At what biaxial strain in the (001) plane does the static permittivity of BaYSe2F (P4/mmm) come to 23.2, within 0.2? To find out, calculations were run with r2SCAN in the unnamed code. Calculations are available only at the settings -3, -2, -1 and 0 %.

At 0 %, the first calculation yields 26.5. First run: extreme setting, value too high. Only the settings on one side remain, so -1 % comes next. Result: 24.5. A straight line through the last two runs reaches the target at about -1.7 %. The nearest available setting is -2 %, which gives 23.2. This meets the target of 23.2 within the tolerance, and the search concludes after three runs.

The complete sequence of runs is shown in the table that follows, from first to last.

<table>
<tr><th>strain (%)</th><th>static relative permittivity</th></tr>
<tr><td>0</td><td>26.5</td></tr>
<tr><td>-1</td><td>24.5</td></tr>
<tr><td>-2</td><td>23.2</td></tr>
</table>